Using SIESTA 5.4.2 with PBEsol, maximum zone-centre phonon frequency without LO shift is calculated candidate by candidate to find which of 11 crystals that contain tantalum reaches 852 cm⁻¹ within 30 cm⁻¹.

As a starting point, the table below gives the mean nearest-neighbour distance of each candidate from earlier calculations.

| candidate | structure | mean nearest-neighbour distance (Å) |
|---|---|---|
| TaSbO5 | Cmmm | 1.912 |
| TaNb | P4/mmm | 2.733 |
| TaNbN | P4/nmm | 2.210 |
| LuTaS2 | P-6m2 | 2.514 |
| TaGa3 | I4/mmm | 2.680 |
| TaSiGe2 | P-4m2 | 2.451 |
| TaNb2N3 | R32 | 2.213 |
| Ba2TaAlO6 | P4/mmm | 2.129 |
| Li2MgTa2O7 | I4/mmm | 2.017 |
| TaCd2SbAs4 | Pmm2 | 2.543 |
| ScTa | P4/mmm | 2.854 |

Guided by earlier results for crystals that contain tantalum, in which a larger mean nearest-neighbour distance mostly accompanies a lower maximum zone-centre phonon frequency without LO shift, the search picks candidates accordingly. Starting with Ba2TaAlO6 yields 711 cm⁻¹. Since the value is too low, Li2MgTa2O7 is tried next, having a smaller mean nearest-neighbour distance of 2.017 Å. It yields 863 cm⁻¹. With this, the crystal sought is found after two runs.